The task is to find the strain along [111] under uniaxial stress at which Mn4N (Pm-3m) has a density of 7.469 g/cm³, to within 0.005 g/cm³. The calculations use MACE-MPA-0 in MACE. We can only run the calculation at the following settings: -1.6, -0.8, 0, +0.8 and +1.6 %.

The starting run at 0 % comes out at 7.446 g/cm³. At this point the value is too low. Recall that stretching a crystal usually lowers its density. Following this, we move to -1.6 %, which gives 7.497 g/cm³. From the last two runs, a straight line suggests -0.72 %. We take the nearest available setting, -0.8 %, and obtain 7.472 g/cm³. This matches the target of 7.469 g/cm³ within the tolerance, so the search stops after three runs.